Selecting among crystals of four elements a crystal with a chosen maximum zone-centre phonon frequency without LO shift

We wish to identify which of 17 crystals of four elements comes within 20 cm⁻¹ of a maximum zone-centre phonon frequency without LO shift of 444 cm⁻¹. Each candidate is calculated separately in UPET 0.3.1 with PET-MAD-S 1.6.

We start from earlier calculations, which provide the volume per atom of each candidate. The following table summarizes them.

| candidate | structure | volume per atom (Å³) |
|---|---|---|
| Ta3V3GaGe | R3 | 15.292 |
| Pt4Te3SeS4 | R3m | 24.342 |
| HfTi2CN2 | Immm | 10.526 |
| LiCdAu2Pt4 | Pmmm | 16.024 |
| Na2LiAs3S6 | P2/m | 18.191 |
| AlGa3In2P6 | P3m1 | 22.069 |
| Zn6CdTe4Se3 | R3m | 26.817 |
| NbWMoSi6 | Fmm2 | 13.672 |
| Cd2SnPb2S5 | R3m | 23.555 |
| Ti3Al2WC2 | P3m1 | 13.613 |
| Nb6AlSiC4 | P-6m2 | 13.298 |
| Ga2InBi2As | I-4m2 | 30.776 |
| Al2InBSb4 | P3m1 | 27.878 |
| LiAl2AgSe4 | I-4 | 23.932 |
| K2AgWI6 | Fm-3m | 37.895 |
| MgAgAuSn | F-43m | 19.214 |
| CaZn2BiP | Pmmm | 23.361 |

Within crystals of four elements, earlier results show that the maximum zone-centre phonon frequency without LO shift is mostly lower when the volume per atom is larger. This observation guides the choice that follows. We begin with Ti3Al2WC2. Its maximum zone-centre phonon frequency without LO shift comes out as 633 cm⁻¹. The result exceeds the target. Following the rule of thumb, we move to a larger volume per atom and calculate AlGa3In2P6, whose volume per atom is 22.069 Å³. The result is 452 cm⁻¹. This crystal meets the target within the tolerance, which concludes the search.